**Finding the biaxial strain in the (11-20) plane at which AlN (wurtzite) attains a target mean nearest-neighbour distance**

This section determines the biaxial strain in the (11-20) plane at which AlN (wurtzite) has a mean nearest-neighbour distance of 1.862 Å, to within 0.002 Å, using SevenNet-l3i5+D3(BJ) calculations in SevenNet. Only a fixed set of settings could be run, namely -4.5, -3, -1.5 and 0 %.

A first run at 0 % resulted in 1.888 Å. It is known that stretching a crystal usually moves its atoms apart. Because the current value was too high, this pointed to -3 % as the next setting, and the run there gave 1.862 Å. The result meets the target of 1.862 Å within the tolerance, which ended the search after two runs.